Searching among crystals of space group I-42m for a given band gap

Among 11 crystals of space group I-42m, the aim was to find one with a band gap of 1.31 eV, within 0.06 eV. Each candidate was calculated separately with LDA in CP2K. From earlier calculations, the formation energy of every candidate was already known. These values are listed below.

\begin{tabular}{lr}
\hline
candidate & formation energy (eV/atom) \\
\hline
Rb2HgSnTe4 & -0.586 \\
KLaSn2O6 & -2.325 \\
Mg2AlAgSe4 & -0.880 \\
Cu2HgPbTe4 & -0.077 \\
Cu2HgGeTe4 & -0.075 \\
TiCu2HgTe4 & -0.196 \\
Cu2HgSiTe4 & -0.074 \\
Cu2HgSnTe4 & -0.109 \\
In4AsP3 & -0.216 \\
Cs2HgSnTe4 & -0.605 \\
NaAg2SbTe4 & -0.102 \\
\hline
\end{tabular}

Among crystals of space group I-42m, a higher formation energy had mostly come with a smaller band gap in earlier results, so this trend was followed when picking candidates.

1. The first calculation was for Cu2HgSnTe4, and the result was 0.00 eV.
2. To bring the value up, a candidate with a lower formation energy was needed. The choice was KLaSn2O6, at -2.325 eV/atom, and its result was 1.78 eV.
3. Because the result was too high, the search turned to a higher formation energy. Cs2HgSnTe4, with a formation energy of -0.605 eV/atom, gave 0.53 eV.
4. Because the result was too low, the search turned to a lower formation energy. Mg2AlAgSe4, with a formation energy of -0.880 eV/atom, gave 1.58 eV.

After four runs, the search ended without a match. Based on the results so far and the rule that guided the search, the wanted crystal should have had a formation energy between -0.880 eV/atom and -0.605 eV/atom, but none of the untried candidates fell in that range. The closest result was that of Mg2AlAgSe4, at 1.58 eV.